Finding the pressure at which Ti2MnFeO6 (R3) reaches a target maximum atomic spin moment

For Ti2MnFeO6 (R3), which pressure brings the maximum atomic spin moment to 3.47 μB, within 0.01 μB? We calculate it with PBEsol, using the unnamed code. Any run has to use one of 0, 1.5, 3 and 4.5 GPa. Settings in between are not available.

Run one, at 0 GPa: 3.54 μB. The first run used an end of the available range and gave a value above the target. Only settings on one side remain, so 3 GPa is run next. It gives 3.47 μB. That is within the tolerance, so the search stops here.